## Debye temperature across crystals that contain platinum

Among 9 crystals that contain platinum, I searched for one with a Debye temperature of 161.3 K, within 6.0 K. The calculations used PBEsol in CP2K 2026.2, one candidate per run. Here is the volume per atom of each candidate, taken from earlier calculations.

```
candidate              volume per atom (Å³)
MnPt (P4/mmm)                        14.648
PtMoSi (half-Heusler)                17.030
In2Pt (antifluorite)                 21.818
SrPtSn3 (I4mm)                       26.853
PtS (P4_2/mmc)                       18.501
TaPt3 (Cu3Au type)                   15.428
TiAlPt2 (P4/mmm)                     14.601
PtW (P4/nmm)                         15.299
AuPt (WC type)                       16.057
```

For crystals that contain platinum, earlier results link the two properties in opposite directions. Those with a larger volume per atom mostly have a lower Debye temperature. I picked candidates on that basis.

The first candidate is MnPt. Its Debye temperature comes out as 320.0 K. That is too high. So the next candidate has a larger volume per atom: In2Pt, at 21.818 Å³. It gives 201.8 K. Too high, so I picked SrPtSn3, whose volume per atom is larger at 26.853 Å³. Its result is 162.3 K. That matches the target of 161.3 K. The search ends with this crystal, after three runs.